The aim is to find, among 10 crystals of the CsCl type, a crystal whose shear modulus is 17.2 GPa to within 1.0 GPa. Candidates are calculated one after another using vdW-DF-C09 in SIESTA. For each candidate, the mean nearest-neighbour distance has already been calculated. These values are as follows.

| candidate | mean nearest-neighbour distance (Å) |
|---|---|
| AgPb | 3.109 |
| LaCu | 3.076 |
| LaZn | 3.185 |
| WMo | 2.729 |
| CdAg | 2.865 |
| LaAu | 3.189 |
| LiLa | 3.300 |
| LaAg | 3.221 |
| ZnAg | 2.699 |
| MgAg | 2.847 |

Previous calculations on crystals of the CsCl type show that a lower shear modulus is mostly found together with a larger mean nearest-neighbour distance. The next candidate is chosen with this in mind.

The first candidate is LaZn, with a shear modulus of 29.4 GPa. The value lies above the target. Moving to a larger mean nearest-neighbour distance, the next choice is LaAg (mean nearest-neighbour distance: 3.221 Å), with the result 13.5 GPa. Being too low, the last result points to a smaller mean nearest-neighbour distance. LaAu, with 3.189 Å, is calculated next and gives 17.5 GPa. Since the value is sufficiently close to the target of 17.2 GPa, this is the crystal that was being looked for. The search required three runs.